Which pressure brings the minimum direct gap of Y2GaInO6 (R3) to its target value

The question for this part of the work was at what pressure the minimum direct gap of Y2GaInO6 (R3) comes to 4.040 eV, within 0.020 eV. We answered it with LAK calculations in VASP. Only the settings 0, 4, 8, 12 and 16 GPa were available for runs, and no values between them have been computed.

The search opened with a run at 0 GPa, which gave 3.690 eV. After the first run, made at an extreme of the range, came out too low, the direction of the search was fixed, and the following run at 4 GPa produced 3.817 eV. A linear estimate from the latest two points places the target at roughly 11.0 GPa, and the run at the nearest setting, 12 GPa, returned 3.961 eV. The last two runs, joined by a straight line, point to about 16.4 GPa. At 16 GPa, the nearest setting we could use, the calculation gave 4.040 eV. That is close enough to the target of 4.040 eV, and no further runs were needed.

To close this part of the report, the table below sets out each run in the order in which it was made.

```
pressure (GPa)  minimum direct gap (eV)
0                                 3.690
4                                 3.817
12                                3.961
16                                4.040
```